We ask at which biaxial strain in the (110) plane the volume per atom of GaAlP2 (P-4m2) reaches 20.521 Å³, within 0.030 Å³. We answer this with PET-OMAD-S calculations in UPET. Calculations are available only at 0, +1.2, +2.4 and +3.6 %.

At 0 %, the first calculation yields 20.293 Å³.

The result to date is too low. The next step follows from the fact that stretching a crystal usually gives it more volume. Setting +1.2 % gives 20.528 Å³.

The search is complete after two runs, as this result lies within the tolerance.